Setting biaxial strain in the (100) plane to reach a chosen volume per atom in FeRuTe2Se2 (P2/m)

The aim is to find the biaxial strain in the (100) plane at which FeRuTe2Se2 (P2/m) attains a volume per atom of 20.418 Å³ (tolerance 0.020 Å³). Calculations with PET-OMat-S in UPET 0.3.1 are used to answer this. The admissible settings are limited to 0, +0.5, +1 and +1.5 %.

The search begins at +0.5 %, which gives 20.173 Å³. At this stage the result is too low. It is known that stretching a crystal usually gives it more volume. The search therefore moves to +1.5 %, where the value is 20.424 Å³.

The target is thereby reached within the tolerance, which ends the search after a total of two runs. Interpolation between the calculated points gives about +1.476 % for a value of exactly 20.418 Å³.